Finding a target change in volume per atom among carbon-doped crystals that contain nitrogen

Among 8 carbon-doped crystals that contain nitrogen, we look for one with a change in volume per atom of 1.3 %, within 0.1 %. We calculate candidates one by one with PBEsol in GPAW.

Earlier calculations give the distance to the site's neighbours of each candidate:

```
candidate,crystal structure,defect,mean distance to neighbours (Å)
Si3Ge3N8,Cc,"C-doped, cell of 28 atoms",1.863
Ge3N4,P6_3/m,"C-doped, cell of 28 atoms",1.908
AlN,rock salt,"C-doped, cell of 32 atoms",2.032
MoN,P6_3mc,"C-doped, cell of 32 atoms",2.147
ZrN,rock salt,"C-doped, cell of 32 atoms",2.266
ScInN2,P4/mmm,"C-doped, cell of 32 atoms",2.283
SiGe5N8,F-43m,"C-doped, cell of 28 atoms",1.977
Al3NO3,R-3m,"C-doped, cell of 28 atoms",1.967
```

The choice follows a trend seen in earlier results for carbon-doped crystals that contain nitrogen. Those with a larger distance to the site's neighbours mostly have a smaller change in volume per atom. For C-doped ScInN2, our first candidate, the change in volume per atom is 0.5 %. We need a higher value, so we choose C-doped SiGe5N8, with a smaller distance to the site's neighbours of 1.977 Å. Its result is 1.0 %. The value is too low. Next comes C-doped Ge3N4, whose distance to the site's neighbours of 1.908 Å is smaller, and it gives 1.2 %. This crystal meets the requirement, and we end the search.